At which biaxial strain in the (001) plane does the strain normal to the plane of FeCoNi4Pt2 (Pmmm) come to −2.310 %, within 0.200 %? Calculations with EAM, run in LAMMPS, are used to find out. The settings open to calculation are limited to -1.6, -0.8, +0.8 and +1.6 %.

The search begins at −1.6 %, which gives 2.346 %. At this stage the result is too high. It is known that a crystal that is stretched in a plane usually gets thinner across it, so the search moved to −0.8 %, which gave 1.183 %. The last two runs, joined by a straight line, reach the target at approximately +1.60 %. The next run is therefore at +1.6 %, which gives −2.436 %. This lies within the tolerance, so the search ends here.